Worked solution: a target band gap among crystals that contain tellurium

Question: which of these 10 crystals that contain tellurium reaches a band gap of 1.059 eV, within 0.060 eV? I answer it by calculating candidates one by one with HSEsol in VASP 6.6.1. Before these calculations, I relaxed the crystal structures with PBE. Below is the mean atomic mass of every candidate, known before the search.

| candidate | structure | mean atomic mass (u) |
|---|---|---|
| Na4MgTe2Cl2 | I4/mmm | 49.2 |
| PdTe2 | Pa-3 | 120.5 |
| Ni2TeSe | P-6m2 | 81.0 |
| Ge2BiSb3Te8 | C222 | 124.3 |
| HgSnPb4Te6 | P-3m1 | 159.5 |
| TiCdCu2Te4 | I-42m | 99.7 |
| RuTe2 | Pnnm | 118.8 |
| TlMo3Te3 | P6_3/m | 125.0 |
| Cd4TeSe3 | P-43m | 101.8 |
| RbCuTe | P4/nmm | 92.2 |

Earlier results for crystals that contain tellurium show that those with a higher mean atomic mass mostly have a smaller band gap. I use this to choose the next candidate. My first choice is Cd4TeSe3, which gives 1.211 eV. Too high. I move to a higher mean atomic mass and choose RuTe2 (118.8 u), which gives 1.028 eV. The result is within the tolerance, so this is the crystal I wanted.